The question is which of 13 films that contain molybdenum has a surface energy of 2.580 J/m², within 0.060 J/m². I calculate the surface energy for one candidate at a time with r2SCAN in the unnamed plane-wave code.

For each candidate the mean nearest-neighbour distance is available from earlier calculations and is listed here.

| candidate | crystal structure | film | mean nearest-neighbour distance (Å) |
|---|---|---|---|
| W2MoSi5Ge(010) | Cm | 9.1 Å | 2.526 |
| W3Mo(010) | Cmmm | 6.7 Å | 2.678 |
| TiMoN(100) | Imma | 8.3 Å | 2.021 |
| MoSiC2(11-20) | P6_3mc | 4.7 Å | 1.861 |
| WMo8(100) | I4/mmm | 9.4 Å | 2.635 |
| W2Mo(10-10) | CdI2 type | 15.4 Å | 2.646 |
| MoN(10-10) | P6_3/mmc | 12.4 Å | 2.126 |
| InMoO4(010) | Cmmm | 10.2 Å | 1.987 |
| Ru2Mo(110) | C2/m | 10.5 Å | 2.540 |
| TiMo2Si6(001) | C222 | 13.0 Å | 2.499 |
| Ti2MoGe2(101) | P4/mbm | 12.3 Å | 2.530 |
| Nb4WMo5(110) | P4/mmm | 9.0 Å | 2.703 |
| Ni4Mo(101) | I4/m | 11.9 Å | 2.444 |

Guide for the search: among films that contain molybdenum, earlier results show that a larger mean nearest-neighbour distance mostly comes with a higher surface energy.

I begin with TiMoN(100) and obtain a surface energy of 2.087 J/m². Too low. The next candidate has a larger mean nearest-neighbour distance: Ni4Mo(101) (2.444 Å). The result is 2.986 J/m². With the result above the target, I go to a smaller mean nearest-neighbour distance and calculate MoN(10-10) (2.126 Å). It gives 2.225 J/m². Outcome: no crystal found. The window for the mean nearest-neighbour distance set by the results and the search rule runs from 2.126 Å to 2.444 Å, and I have no untried candidate inside it. Closest result: MoN(10-10), 2.225 J/m².